**A target net spin moment per atom among crystals of space group Pnma**

This exercise looks for a net spin moment per atom of 1.4 μB, within 0.1 μB, among 11 crystals of space group Pnma. Candidates are run one after the other with PBE+U in VASP. The table below lists the volume per atom of each candidate from earlier calculations.

| candidate | volume per atom (Å³) |
|---|---|
| NiCuAgO2 | 12.8 |
| NaGdGeO4 | 14.8 |
| CrAgAuO4 | 17.0 |
| GdMgSn | 26.1 |
| RbNa2FeO3 | 16.0 |
| CoTeO3 | 12.3 |
| EuMgGa | 26.6 |
| GdZn3As3 | 21.0 |
| GdZn2Ge | 19.8 |
| LiMnAlO4 | 9.6 |
| EuZrS3 | 23.6 |

Earlier results for crystals of space group Pnma show that those with a larger volume per atom mostly have a larger net spin moment per atom. This guides the choice of the next candidate. Starting with RbNa2FeO3, we get 0.0 μB. Since the value is below the target, the next choice is EuZrS3, whose volume per atom is larger at 23.6 Å³. The result is 1.4 μB. This is the crystal the search was looking for.